### Finding a crystal with a target Fermi velocity among crystals of space group P3m1

Among 14 crystals of space group P3m1, we look for a Fermi velocity of 6.678 ×10⁵ m/s within 0.200 ×10⁵ m/s, calculating one candidate after another with PBEsol in GPAW. The mean atomic masses of the candidates, known in advance, are:

| candidate | mean atomic mass (u) |
|---|---|
| Cu2AsBr | 70 |
| HfCrCN | 64 |
| HfTiCN | 63 |
| MnBiSeS | 94 |
| RuPbAsP | 104 |
| SiPbBi2 | 163 |
| InAuSb2 | 139 |
| Hg2AsBr | 139 |
| TaWN | 126 |
| Mn2PBr | 55 |
| TiWN | 82 |
| ZnHgSeO | 90 |
| TaWSiC | 101 |
| InAgAu2 | 154 |

Candidates are chosen using a trend seen in earlier results for crystals of space group P3m1. Those with a higher mean atomic mass mostly show a higher Fermi velocity.

We begin with RuPbAsP, which gives 5.212 ×10⁵ m/s. This is too low, so the next candidate has a higher mean atomic mass: TaWN, with 126 u. It gives 6.343 ×10⁵ m/s. To raise the value, the next candidate has a higher mean atomic mass. This is InAuSb2 at 139 u, giving 6.540 ×10⁵ m/s. This is within the tolerance, so this crystal is the one sought.